The task is to find a crystal with a surface energy of 1.33 J/m², within 0.03 J/m², among 10 films that contain indium. Each candidate is calculated separately with LDA in Quantum ESPRESSO. The mean nearest-neighbour distance of each candidate has been calculated before. The table that follows reports these results.

| candidate | crystal structure | film | mean nearest-neighbour distance (Å) |
|---|---|---|---|
| ScInN2(010) | Pmmn | 4.5 Å | 2.1822 |
| Al3In2As3P2(11-20) | R3m | 8.1 Å | 2.4197 |
| InNi4Sb(11-20) | P-6m2 | 4.2 Å | 2.4679 |
| Sc3AlInN5(110) | I4mm | 4.4 Å | 2.0675 |
| In2O3(0001) | R-3c | 7.2 Å | 2.0412 |
| GaInN2(11-20) | P3m1 | 8.3 Å | 1.9379 |
| AlGaInN3(001) | P2_1 | 14.6 Å | 1.9013 |
| InP(110) | zinc blende | 12.4 Å | 2.5031 |
| In2Si2O7(110) | C2/m | 15.4 Å | 1.7090 |
| GaInBi2(001) | P-4m2 | 14.2 Å | 2.9535 |

Among films that contain indium, a larger mean nearest-neighbour distance has in earlier results mostly gone together with a lower surface energy. The search draws on this tendency. We begin with GaInN2(11-20), which gives 1.58 J/m². The next candidate, Sc3AlInN5(110), has a larger mean nearest-neighbour distance of 2.0675 Å, since the last result was too high. It gives 1.26 J/m². Through the two latest results we draw a straight line, which meets the target near a mean nearest-neighbour distance of 2.0391 Å. We take In2O3(0001), with 2.0412 Å, and obtain 1.34 J/m². This meets the target of 1.33 J/m² within the tolerance. The crystal sought has been found after three runs.